**The pressure at which MoSi2 (I4/mmm) reaches the target lattice parameter a**

This search looks for the pressure at which the lattice parameter a of MoSi2 (I4/mmm) equals 3.1941 Å, with a tolerance of 0.0030 Å. The calculations are done with PBE in Quantum ESPRESSO. Runs can be performed at 0, 4, 8 and 12 GPa and at no other settings.

Starting at 0 GPa, the calculation returns 3.2175 Å. The current result is too high, and pressure usually shortens the lattice parameters. This points to 8 GPa as the next setting. The run there gives 3.1761 Å. By a linear estimate from the two most recent runs, the target lies at about 4.5 GPa. At 4 GPa, the nearest available setting, the result is 3.1959 Å. This is within the tolerance, and the search ends.